At which pressure does the lattice parameter c of Sb2Te3 (C2/m) reach 9.55 Å, within 0.01 Å? This is determined here through PBE+D3(BJ) calculations in VASP. Results can be obtained at 0, 0.5, 1, 1.5 and 2 GPa. Intermediate or additional settings are not available.

The search begins at 0 GPa, which gives 9.63 Å.

At this stage the result is too high. It is known that pressure usually shortens the lattice parameters. The search therefore moves to 0.5 GPa, where the value is 9.55 Å.

The target is thereby reached within the tolerance, which ends the search after a total of two runs.